For Ge3N4 (I-43d), we looked for the share of Ge replaced by Si at which the density was 3.587 g/cm³, give or take 0.090 g/cm³. We ran PET-OMat-S in UPET 0.3.1 at one setting after another. We restricted ourselves to 0, 16.7, 50, 83.3 and 100 %, because no calculations could be carried out at any other setting.

We started at 0 % and got 5.580 g/cm³. We had started at one end of the range, and the result there was already too high. Because no setting lay further out on that side, the search could only continue in the other direction. The next run used 16.7 % and returned 5.276 g/cm³. The direction was right and the step too small. A run further on, at 83.3 %, gave 3.833 g/cm³. From the last two points, a straight line gave about 95 % for the target. The nearest available setting was 100 %. It gave 3.408 g/cm³. The search finished with no match. Between the neighbouring settings 83.3 % and 100 % the result passed through the target of 3.587 g/cm³, but neither run came within the tolerance. The closer of the two was 100 %, which gave 3.408 g/cm³. A straight line through both results reached the target at about 93 %.